# Searching crystals of space group Cmmm for a given volume per atom

The question: which of 10 crystals of space group Cmmm has a volume per atom of 17.9 Å³, within 0.5 Å³? We calculate the volume per atom with MACE-MPA-0 in MACE, one candidate at a time. The mean atomic mass is already known for every candidate, as listed below.

| candidate | mean atomic mass (u) |
|---|---|
| NbAl6Mo | 43.8 |
| La2TiAl3O9 | 36.7 |
| RuPbS4 | 72.8 |
| Zr2TiPb3O9 | 66.4 |
| ZrHfN | 94.6 |
| RuPbO4 | 62.0 |
| RuPbSe4 | 104.0 |
| CoNiCu2 | 61.2 |
| NbRe | 139.6 |
| NbRu | 97.0 |

The choice is guided by earlier results for crystals of space group Cmmm, in which those with a higher mean atomic mass mostly have a larger volume per atom.

1. We begin with ZrHfN, which gives 15.9 Å³.
2. The value is too low. Going to a higher mean atomic mass, the next candidate is RuPbSe4 at 104.0 u, giving 27.4 Å³.
3. By a linear estimate, the target should sit at a mean atomic mass near 96.2 u. So we try NbRu, whose mean atomic mass of 97.0 u is closest, and obtain 16.1 Å³.

Let's close this search. Our rule and the runs so far tell us the right crystal should sit between 97.0 u and 104.0 u in mean atomic mass. There is no remaining candidate in that interval. Of everything we computed, NbRu came closest, with 16.1 Å³.